Finding the shear strain between [1-100] and [11-20] that gives HfS2 (CdI2 type) a target mean nearest-neighbour distance

At which shear strain between [1-100] and [11-20] does the mean nearest-neighbour distance of HfS2 (CdI2 type) come to 2.5218 Å, within 0.0010 Å? Calculations with r2SCAN+D3(BJ) in VASP 6.6.1 answer the question. For this question, the data set offers runs at 0, +1.2, +2.4 and +3.6 % and nowhere else.

At 0 %, the first calculation yields 2.5341 Å.

A value that is too high at the outermost setting leaves only one direction open. The search therefore tries +1.2 % next and obtains 2.5290 Å.

Drawing a straight line through the last two results, we expect the target at about +2.9 %. The run at +2.4 %, the nearest option, yields 2.5238 Å.

The direction is right but the step is too small. A run further on, at +3.6 %, gives 2.5188 Å.

No setting meets the target. The results at +2.4 % and +3.6 %, two neighbouring settings, bracket 2.5218 Å, but neither lies within the tolerance. The closest is +2.4 %, with 2.5238 Å, and a straight line between the two results reaches the target at about +2.9 %.